For CsPbCl3 (cubic perovskite), the biaxial strain in the plane normal to [111] was sought at which the shortest interatomic distance equalled 2.887 Å to within 0.001 Å. The shortest interatomic distance was calculated with PBE using the unnamed plane-wave code. Runs were possible only at the following settings: 0, +0.5, +1, +2 and +2.5 %.

A first calculation was carried out at 0 % and gave 2.868 Å. The current value was too low, and because stretching a crystal usually moves its atoms apart, the search turned to the side this implied. At +0.5 % the result was 2.871 Å. A linear estimate put the target at approximately +3.17 %. The closest setting that could be used was +2.5 %, where the result was 2.887 Å. This met the target of 2.887 Å within the tolerance, and no further runs were made.

All runs from the preceding account are collected in the table below, in chronological order.

```
strain (%)  shortest distance (Å)
0                           2.868
0.5                         2.871
2.5                         2.887
```